What we set out to find was the pressure that brought the volume per atom of SiO2 (P3_221) to 12.077 Å³ within 0.200 Å³, using Vashishta calculations in LAMMPS 22 Jul 2025. Only the settings 0, 4, 8 and 12 GPa are admissible for the calculations.

To begin with we ran at 0 GPa, and the result was 12.582 Å³. Since pressure lowers the volume per atom, and our value was too high, we went to 8 GPa next. It came out at 10.691 Å³.

The linear estimate from the last two runs put the target at about 2.1 GPa, so we went to 4 GPa, the nearest available setting. That gave 11.509 Å³. In the end no setting worked. The target of 12.077 Å³ lay between the results for 0 GPa and 4 GPa, which were neighbours, but neither result fell within the tolerance. The closer one was 0 GPa, with 12.582 Å³. A straight line between the two results reached the target at about 1.9 GPa.